## Elastic constant C12 across crystals that contain indium: progress toward a match

Which of 15 crystals that contain indium has an elastic constant C12 of 160 GPa, within 4 GPa? To answer this, we calculated the elastic constant C12 of the candidates one at a time, with r2SCAN+D3(BJ)-ATM in the unnamed code.

Earlier calculations have already given the mean nearest-neighbour distance for every candidate, and these values are collected in the following table.

<table>
<tr><th>candidate</th><th>mean nearest-neighbour distance (Å)</th></tr>
<tr><td>Al2InSbP2 (P3m1)</td><td>2.43</td></tr>
<tr><td>In2SeS (P3m1)</td><td>2.58</td></tr>
<tr><td>Sc4InN5 (I4/m)</td><td>2.20</td></tr>
<tr><td>In4Bi3Sb (P-43m)</td><td>2.87</td></tr>
<tr><td>InSb (zinc blende)</td><td>2.83</td></tr>
<tr><td>ScInN2 (P3m1)</td><td>2.11</td></tr>
<tr><td>In4SbP3 (P-43m)</td><td>2.60</td></tr>
<tr><td>Ga3InTe2Se2 (P3m1)</td><td>2.56</td></tr>
<tr><td>In4SbAs3 (P-43m)</td><td>2.67</td></tr>
<tr><td>InAs (zinc blende)</td><td>2.63</td></tr>
<tr><td>Ga3InTeSe3 (P3m1)</td><td>2.53</td></tr>
<tr><td>ScInO3 (R3c)</td><td>2.07</td></tr>
<tr><td>In2TeS (P3m1)</td><td>2.69</td></tr>
<tr><td>InSe (R3m)</td><td>2.65</td></tr>
<tr><td>In2SbP (P-4m2)</td><td>2.65</td></tr>
</table>

Since earlier work on crystals that contain indium found that a larger mean nearest-neighbour distance usually accompanies a lower elastic constant C12, the candidates were chosen with this in mind.

1. For In4SbP3, the first candidate, the elastic constant C12 turned out to be 49 GPa.
2. As that fell short of the target, ScInO3 followed, a crystal with a smaller mean nearest-neighbour distance (2.07 Å), and it gave 161 GPa.

The search therefore stopped with this crystal as the one being looked for.